# Crystals of four elements screened for minimum direct gap

The question is which of 15 crystals of four elements has a minimum direct gap of 4.23 eV, within 0.20 eV. I calculated the minimum direct gap for one candidate at a time, with MS2 in VASP 6.6.1. Before these calculations, the structures were relaxed with PBE. The mean atomic mass is already known for each candidate. Here it is:

| candidate | structure | mean atomic mass (u) |
|---|---|---|
| CsYHf2O6 | P4/mmm | 67.5 |
| Na2TaNbO6 | R3 | 41.6 |
| Sr2TiSnO6 | P4/mmm | 43.8 |
| LuYSi2O7 | C2 | 39.3 |
| LaYAl2O6 | I-42m | 37.8 |
| Sc2AlBiO6 | R3 | 42.2 |
| BaHfAl2O6 | R32 | 46.6 |
| Ba2TaBiO6 | Amm2 | 76.1 |
| HfSnPb2O6 | P4/mmm | 80.8 |
| BaSrHf2O6 | Imm2 | 67.8 |
| Sn5Te2SeS2 | I4mm | 99.2 |
| Tl2CdSnTe4 | I-42m | 143.8 |
| LaScAl2O6 | R32 | 33.4 |
| YScSi2O7 | C2 | 27.5 |
| La2TiRuO6 | R-3 | 52.3 |

Earlier results for crystals of four elements show that those with a higher mean atomic mass mostly have a smaller minimum direct gap. I used that to choose among the candidates.

1. I started with Sn5Te2SeS2, which gives 0.29 eV.
2. The value is too low. Next came YScSi2O7, with a lower mean atomic mass of 27.5 u. That gives 5.23 eV.
3. A straight line through the last two points suggests a mean atomic mass of about 42.0 u. So I took Sc2AlBiO6, at 42.2 u, the closest remaining match. That gives 2.66 eV.
4. The linear estimate from the last two results points to a mean atomic mass near 33.2 u. The closest remaining candidate is LaScAl2O6, with 33.4 u. Its result is 4.26 eV.

So this is the crystal that meets 4.23 eV.